## Finding a crystal of the desired effective electron mass among crystals of four elements

In this section, 11 crystals of four elements were searched for one with an effective electron mass of 0.46 mₑ to within 0.03 mₑ. The runs were made one after another with PBE in SIESTA. Before these calculations, the structures had been relaxed with a different method, PBEsol. Earlier calculations had already given the minimum direct gap for every candidate. These values are collected below.

| candidate | structure | minimum direct gap (eV) |
|---|---|---|
| YSc2In3N6 | Cm | 1.15 |
| K2H2SO | Pm | 3.27 |
| BaZr2PbO6 | Pmm2 | 3.40 |
| Sr2ZrTiO6 | I4/m | 2.74 |
| YGaIn2N4 | I-4 | 1.41 |
| Mg2SiGeO6 | R3 | 4.70 |
| Sr2CdWO6 | Fm-3m | 3.17 |
| AlB2PN2 | I-4m2 | 1.24 |
| Y3AlIn2N6 | P31m | 1.05 |
| NbInS2O2 | P2_1 | 1.79 |
| RbLaHf2O6 | P4/mmm | 3.58 |

For crystals of four elements, earlier work had found that the effective electron mass tended to be larger when the minimum direct gap was larger. This served as a guide in choosing candidates.

The first crystal calculated was RbLaHf2O6. Its effective electron mass came out at 0.55 mₑ. The value lay above the target. The next candidate therefore had a smaller minimum direct gap: BaZr2PbO6, with 3.40 eV, which gave 0.62 mₑ. The calculation for BaZr2PbO6 went against the rule of thumb and led away from the target. Evidently more than the minimum direct gap mattered. The search went on. Since the result was too high, the search moved to K2H2SO, a crystal with a smaller minimum direct gap of 3.27 eV. Its value was 0.46 mₑ. This result met the target of 0.46 mₑ within the tolerance, so the crystal sought had been identified after three runs.